For PdTe (rock salt), we look for the biaxial strain in the (001) plane at which the volume per atom equals 21.35 Å³ to within 0.02 Å³. Each run uses PBEsol in VASP. The available runs cover 0, +0.5, +1 and +1.5 % and no other settings.

We start at 0 % and obtain 20.86 Å³.

Setting +0.5 % is tried next and gives 21.02 Å³. The choice follows from the last result being too low, since stretching a crystal usually gives it more volume.

A straight line through the last two runs reaches the target at about +1.53 %. The nearest available setting is +1.5 %, which gives 21.34 Å³.

This is within the tolerance, so the search stops here.